Among 14 crystals of four elements, we look for one whose minimum optical phonon frequency equals 18.7 cm⁻¹ to within 4.0 cm⁻¹. The minimum optical phonon frequency is calculated with PET-OMat-S in UPET, one candidate after another.

The table below gives the bulk modulus of every candidate, taken from earlier calculations.

```
candidate,structure,bulk modulus (GPa)
RbSr3AsSe2,P4/mmm,27.94
VCrCd2Pt2,R3m,103.82
AlCoNiPt,Pmmm,179.60
Al2In5Sb2P5,R3m,54.10
Sr2FeSO6,Fm-3m,136.03
TiTaAl2C4,C2/m,211.24
K2RuMoO6,P4/mmm,158.45
ZrTiCrC,P-6m2,118.93
TiFePdSi2,I-4m2,162.81
CoCuPdPt,Pmmm,161.32
NdFeCuSi3,P-6m2,126.53
HfCoNiSi2,Cmme,178.83
ZrTiNi2Si4,Pm,149.36
AlGaInP3,Cm,71.96
```

Since earlier results for crystals of four elements mostly pair a higher bulk modulus with a higher minimum optical phonon frequency, we can use the bulk modulus to steer the search among these candidates.

The search opens with VCrCd2Pt2, whose calculated minimum optical phonon frequency is 43.0 cm⁻¹.

This is too high, so a crystal with a lower bulk modulus is chosen next: AlGaInP3, with a bulk modulus of 71.96 GPa. It gives 78.0 cm⁻¹.

The result for AlGaInP3 moved away from the target, against the rule of thumb, so the bulk modulus is evidently not all that counts. We nevertheless continue the search. As the last result is too high, we pick RbSr3AsSe2, whose bulk modulus of 27.94 GPa is lower, and find 15.9 cm⁻¹.

With this result inside the tolerance, we have found the crystal we were looking for.